Density of InAgPt6 (P4/mmm) as a function of biaxial strain in the (110) plane

The aim is to find the biaxial strain in the (110) plane at which InAgPt6 (P4/mmm) has a density of 18.35 g/cm³, within 0.03 g/cm³. The density is calculated with PBEsol in GPAW. The available settings are limited to -2, -1, 0, +1 and +2 %.

A first calculation at 0 % gives 18.52 g/cm³. So far the value is too high. The next setting, +1 %, is chosen on the side indicated by the fact that stretching a crystal usually lowers its density, and it gives 18.34 g/cm³. The target value 18.35 g/cm³ is reached within the tolerance, which ends the search.